## Finding the biaxial strain in the (001) plane that gives Zr2HfTiO8 (I-4) a chosen volume per atom

Task: find the biaxial strain in the (001) plane at which Zr2HfTiO8 (I-4) has a volume per atom of 10.99 Å³, give or take 0.02 Å³. Each run uses PBEsol in GPAW. The available settings are 0, +1, +2 and +3 %. No others can be run.

Run one, at +3 %, returns 11.30 Å³. The current value is too high. It is known that stretching a crystal usually gives it more volume. This points towards +2 %, which gives 11.14 Å³. A straight line through the last two runs reaches the target at about +1.1 %. The nearest setting available is +1 %. It gives 10.98 Å³. That is close enough to 10.99 Å³. The search stops after three runs.